At what share of Te replaced by S does the lattice parameter b of Bi2Te3 (single layer) come to 7.2657 Å, within a tolerance of 0.0300 Å? This is settled by calculations at the PBE level in VASP 6.6.1. Calculations are, however, available only at 0, 16.7, 50, 83.3 and 100 %, so the answer must be drawn from these settings alone.

Starting at 0 %, one obtains 7.6720 Å.
At the extreme setting tried first, the value came out too high. This leaves only the settings on one side of it, and of these 16.7 % is the next to be tried, yielding 7.5593 Å.
Drawing a straight line through the two most recent results, one expects the target at roughly 60 %. At 50 %, the nearest available setting, the value is 7.2647 Å.
The target of 7.2657 Å is thereby met to within the tolerance, and the search stops here.